We look for the thickness of a film with (11-20) faces that brings the mean nearest-neighbour distance of MgZn2CdS4 (P3m1) to 2.320 Å, with a tolerance of 0.002 Å. Each run uses PET-MAD-S 1.6 in UPET. You can run the calculation only at 4, 6, 7.9 and 9.9 Å.

At 7.9 Å, the first calculation yields 2.323 Å. This lies too high. To learn which way the value moves, a second run at 9.9 Å follows, giving 2.338 Å. The value moved away from the target. You switch to 6 Å on the other side and get 2.319 Å. With this result the search is complete.

Here are all the runs so far, listed in the order in which they were done.

```
thickness (Å)  mean nearest-neighbour distance (Å)
7.9                                          2.323
9.9                                          2.338
6                                            2.319
```